Runs with LDA in the unnamed plane-wave code are to find the shear strain between [1-100] and [11-20] at which the mean nearest-neighbour distance of Al3AsP2 (P3m1) is 2.3628 Å, within 0.0006 Å. Choice of setting is restricted to 0, +2.25, +4.5 and +6.75 %.

Start at 0 %, giving 2.3651 Å. Since the first run already sat at an end of the range and came out too high, the search can only move the other way. +2.25 % gives 2.3626 Å.

This lies within tolerance. No further runs are needed. Interpolated between the runs, the setting for exactly 2.3628 Å is about +2.07 %.